Calculations with PBE in GPAW 26.7.0 are used to determine the pressure at which SiGe2Sn (Pmm2) attains a lattice parameter c of 5.8859 Å, to within 0.0060 Å. At our disposal are runs at the settings 0, 1, 2, 3 and 4 GPa and at no others, and it is within this set that the answer has to be found.

Starting at 0 GPa, one obtains 5.9278 Å.

It is known that pressure usually shortens the lattice parameters. With the current value too high, this fixes the side on which the search must continue, and the run with 1 GPa returned 5.8859 Å. This lies within the tolerance, and the search ends here.